### Finding the share of Si replaced by Sn at which SiGe (zinc blende) reaches a set density

Task: set the share of Si replaced by Sn so that the density of SiGe (zinc blende) is 5.86 g/cm³, within 0.09 g/cm³. Method: LDA. Program: CP2K 2026.2. The choice of setting is limited to 0, 25, 50, 75 and 100 %.

Start at 75 %. The run gives 5.51 g/cm³. Below the target. One point gives no direction. Second run at 25 %: 4.64 g/cm³. A linear estimate from the last two runs gives about 95 %. The run is made at 100 %, the nearest setting. Result: 5.83 g/cm³. This lies within the tolerance. The search is complete after three runs.